Goal: a maximum zone-centre phonon frequency without LO shift of 268 cm⁻¹ ± 7 cm⁻¹ among 10 crystals of two elements. Candidates are calculated one by one (PET-OMat-S, UPET 0.3.1).

The table lists the mean nearest-neighbour distance of every candidate, as known from earlier calculations.

| candidate | mean nearest-neighbour distance (Å) |
|---|---|
| RhTe2 (CdI2 type) | 2.6662 |
| Si11Sn (C222) | 2.4899 |
| Ni2Pt (P-3m1) | 2.5141 |
| Ga2Ag (P4/mmm) | 2.6180 |
| WMo3 (P2/m) | 2.7396 |
| GeSn (I-4m2) | 2.8839 |
| BaLi2 (P6/mmm) | 3.3346 |
| Ag3Mo5 (C2/m) | 2.5997 |
| ZrC (zinc blende) | 2.2054 |
| Hf8Cr (I4/mmm) | 2.8918 |

For crystals of two elements, earlier results link a larger mean nearest-neighbour distance mostly to a lower maximum zone-centre phonon frequency without LO shift. The next candidate is picked accordingly.

Start with ZrC: 511 cm⁻¹. Above the target, so a larger mean nearest-neighbour distance is needed: Hf8Cr, at 2.8918 Å, gives 180 cm⁻¹. A straight line through the last two results puts the target at a mean nearest-neighbour distance of about 2.7093 Å. Nearest among those left is WMo3 (2.7396 Å), which gives 250 cm⁻¹. Linear estimate from the last two results: mean nearest-neighbour distance about 2.7005 Å. Closest remaining: RhTe2 at 2.6662 Å, result 184 cm⁻¹. The rule of thumb fails for RhTe2: its result is further from the target. Mean nearest-neighbour distance does not settle it, so the search continues. Being too low, this led us to a candidate with a smaller mean nearest-neighbour distance, namely Ni2Pt (2.5141 Å), for which the calculation gives 269 cm⁻¹. This matches 268 cm⁻¹ within the tolerance, so this crystal is the one looked for.